The Poisson's ratio of GaP (zinc blende) as a function of pressure: locating a target value

The question is at which pressure the Poisson's ratio of GaP (zinc blende) reaches 0.243, within 0.003. We answer it with PBEsol calculations in Quantum ESPRESSO. Keep in mind that calculations are possible at 0, 2, 4 and 8 GPa and at no other settings.

We begin with 2 GPa, which yields 0.260. The value is above the target. A single run does not show the direction, so we try 8 GPa next and obtain 0.299. A straight line through the last two runs reaches the target at about -0.6 GPa. The nearest available setting is 0 GPa, which gives 0.242. That is close enough to the target, and no further run is needed.